This section records a search for the pressure that brings the maximum zone-centre phonon frequency without LO shift of AlRu2Mo (Heusler) to 326 cm⁻¹, with a tolerance of 1 cm⁻¹. All runs use PBEsol in VASP 6.6.1. Calculations are available only at the following settings: 0, 3, 6 and 9 GPa.

Starting at 0 GPa, the result is 319 cm⁻¹.

The search proceeds to 3 GPa and obtains 326 cm⁻¹. This follows from the first run, made at the edge of the range, having returned too low a value, which left only one side to explore.

As this falls within the tolerance, the search is complete.